The question here is which biaxial strain in its plane brings the minimum direct gap of GeS (single layer) to 1.319 eV within 0.005 eV, and we address it with PBEsol in GPAW. Runs were possible at 0, +0.5, +1 and +1.5 % and at no other settings, which limits the question to these points.

Starting at +1 %, the calculation returns 1.388 eV. Since the value is too high and one point gives no direction, we try 0 % next, which yields 1.316 eV. The value is therefore acceptable, and the search concludes after two runs in total.